This part of the work searches over biaxial strain in the (0001) plane for Ti6SeS5 (P-6m2) until its mean nearest-neighbour distance matches 2.486 Å to within 0.001 Å, using PET-OMat-S calculations in UPET. We can carry out the calculations at -1.5, -0.75, 0, +0.75 and +1.5 %, and at no other settings.

First up is the run at 0 %, which gives 2.491 Å.

Our current value is too high, and stretching a crystal usually moves its atoms apart. That tells us which side to search, so the next setting was -0.75 %, giving 2.486 Å. With that inside the tolerance, we can stop. The search used two runs altogether.